### Search over biaxial strain in the (001) plane for a wanted density of AlGaWO6 (P-42_1m)

Calculations with SevenNet-0+D3(BJ) in SevenNet determine the biaxial strain in the (001) plane that brings the density of AlGaWO6 (P-42_1m) to 6.713 g/cm³ within 0.008 g/cm³. Calculations can be run at -1, -0.5, 0, +0.5 and +1 % and at no other settings.

Starting at 0 %, the result is 6.774 g/cm³. It is known that stretching a crystal usually lowers its density. With the value too high, this favours +0.5 %, which gives 6.732 g/cm³. Correct direction but too small a step. Run at +1 % gives 6.690 g/cm³. No setting meets the target of 6.713 g/cm³. The neighbouring settings +0.5 % and +1 % bracket it, but neither is within tolerance. Closest is +0.5 % with 6.732 g/cm³. A linear interpolation reaches the target at about +0.73 %.